Which of the crystals of two elements reaches a target minimum direct gap

We search 9 crystals of two elements for one with a minimum direct gap of 4.46 eV within 0.20 eV, calculating the minimum direct gap with PW91 in GPAW for one candidate at a time. All crystal structures are relaxed beforehand with r2SCAN.

The following table gives the mean atomic mass of each candidate, available before the search.

```
candidate    structure  mean atomic mass (u)
BeF2            P3_121                  15.7
FeP2              Pnnm                  39.3
SiC        zinc blende                  20.0
SiO2            P3_221                  20.0
SiO2            P6_222                  20.0
InI               Cmcm                 120.9
Bi2Se3            Pnma                 131.0
SiO2          fluorite                  20.0
Ta2O5             Cmmm                  63.1
```

In earlier results for crystals of two elements, the minimum direct gap is mostly smaller where the mean atomic mass is higher. This guides which candidate we examine next.

1. The first candidate, FeP2, gives 0.65 eV.
2. Being below the target, this points to a crystal with a lower mean atomic mass, and BeF2, at 15.7 u, yields 8.83 eV.
3. Being above the target, this points to a crystal with a higher mean atomic mass, and SiC, at 20.0 u, yields 4.58 eV.

The result identifies this crystal as the one sought.